Calculations with LDA in the unnamed code are used to search 9 point defects in crystals that contain arsenic for one with a maximum gap near the Fermi level of 0.536 eV, within 0.030 eV. Only one candidate is calculated at a time.

Earlier calculations give the change in volume per atom of the candidates, which is tabulated below.

| candidate | crystal structure | defect | change in volume (%) |
|---|---|---|---|
| GaAlAs2 | P-4m2 | C-doped, cell of 32 atoms | -3.9 |
| Al2Ga2As3P | R3m | Zn-doped, cell of 32 atoms | -0.3 |
| Ga2AsP | R3m | S-doped, cell of 32 atoms | 0.4 |
| AlGaInAs3 | Cm | Mg-doped, cell of 36 atoms | 0.8 |
| GaAs | wurtzite | Ge-doped, cell of 48 atoms | 0.8 |
| Al2AsP | P3m1 | Be-doped, cell of 48 atoms | -1.2 |
| InAs | zinc blende | Se-doped, cell of 32 atoms | 0.7 |
| PdAs2 | C2/c | Au-doped, cell of 54 atoms | 0.4 |
| PdAsP | Cc | 8.33% Ag | 0.7 |

The selection is guided by earlier results for point defects in crystals that contain arsenic, in which a larger change in volume per atom mostly accompanies a smaller maximum gap near the Fermi level.

For S-doped Ga2AsP, taken first, the maximum gap near the Fermi level comes out as 0.624 eV. The value lies above the target. A candidate with a larger change in volume per atom is therefore needed, and Mg-doped AlGaInAs3, with 0.8 %, is calculated, giving 0.539 eV. This crystal meets the target within the tolerance, and no further candidates are examined after two runs.